We want the strain along [100] under uniaxial stress at which HfTaNb2N4 (C2/m) has a volume per atom of 10.99 Å³, give or take 0.01 Å³, and find it with PBE in VASP. Only the settings -2, -1, 0, +1 and +2 % are available for runs.

The search begins with a run at +1 %, giving 11.10 Å³.
As stretching a crystal usually gives it more volume, and the result so far is too high, -1 % is tried next. It yields 11.03 Å³.
The linear estimate based on the last two results is about -2.1 %, so the next run is at -2 %, the nearest available setting. It gives 11.00 Å³.
That meets the target: at -2 %, the value is 11.00 Å³, close enough to 10.99 Å³, after three runs in all.